## Screening crystals of space group P-6m2 for a given longitudinal speed of sound

This section searches 10 crystals of space group P-6m2 for a longitudinal speed of sound of 7.0 km/s, with a tolerance of 0.1 km/s. The longitudinal speed of sound of each candidate is computed in turn with UPET 0.3.1 at the PET-MAD-S 1.6 level. Values of the volume per atom from earlier calculations are available for the candidates and are summarised below.

| candidate | volume per atom (Å³) |
|---|---|
| Nb2SeS | 16.59 |
| BaAlSi | 27.68 |
| TaV2N3 | 9.35 |
| Hf2NbVN4 | 10.54 |
| HfNb3N4 | 10.88 |
| HfPt4Ge | 16.28 |
| Ta2MoN3 | 10.55 |
| HfNbN2 | 11.05 |
| Ti7NbS8 | 15.02 |
| TiNbAlC | 14.11 |

The choice was guided by earlier results for crystals of space group P-6m2, in which a larger volume per atom mostly comes with a lower longitudinal speed of sound.

The search begins with TiNbAlC, which gives 7.7 km/s.

The value exceeds the target. Next is HfPt4Ge, whose volume per atom is larger, at 16.28 Å³. The result is 3.5 km/s.

A straight line through the last two results puts the target at a volume per atom of about 14.47 Å³. Of the crystals left, Ti7NbS8 comes nearest, at 15.02 Å³, and gives 7.0 km/s.

This crystal is therefore the one that was looked for.